Calculations with r2SCAN in VASP 6.6.1 show at which biaxial strain in the (110) plane the Fermi velocity of TiN (rock salt) comes to 7.140 ×10⁵ m/s, within 0.020 ×10⁵ m/s. The available settings are 0, +1, +2 and +3 %. No others can be used.

We start at 0 %. The result is 7.301 ×10⁵ m/s.

The search started from an extreme setting. That run gave a value that was too high. All remaining settings therefore lie on one side. The next choice was +1 %, which gave 7.144 ×10⁵ m/s.

The value falls within the tolerance. The search took two runs in all.